## Selection from crystals of space group Pa-3 by minimum optical phonon frequency

A crystal with a minimum optical phonon frequency of 130.0 cm⁻¹, within 5.0 cm⁻¹, was sought among 13 crystals of space group Pa-3. The minimum optical phonon frequency was calculated for one candidate after another with PET-OMAD-S in UPET 0.3.1. The table below gives the bulk modulus for each candidate, as obtained in earlier calculations.

```
candidate  bulk modulus (GPa)
FeS2                      168
RuSe2                     144
AuSb2                      82
NiSe2                     104
FeTe2                     109
CuS2                       92
OsTe2                     132
GeO2                      259
PtSb2                     107
OsSe2                     160
PtBi2                      88
PtAs2                     143
PdAs2                     119
```

The candidates were chosen with the help of earlier results for crystals of space group Pa-3, in which a higher bulk modulus mostly goes together with a higher minimum optical phonon frequency.

The first calculation was done for PtAs2 and gave a minimum optical phonon frequency of 98.6 cm⁻¹.

To bring the result up, FeS2 was taken next, as its bulk modulus of 168 GPa is higher. It gave 199.8 cm⁻¹.

A linear estimate from the last two results places the target at a bulk modulus of about 151 GPa. The nearest remaining candidate is RuSe2, at 144 GPa, which gave 131.4 cm⁻¹.

This lies within the tolerance, and the search was stopped after three runs, with this crystal as the result.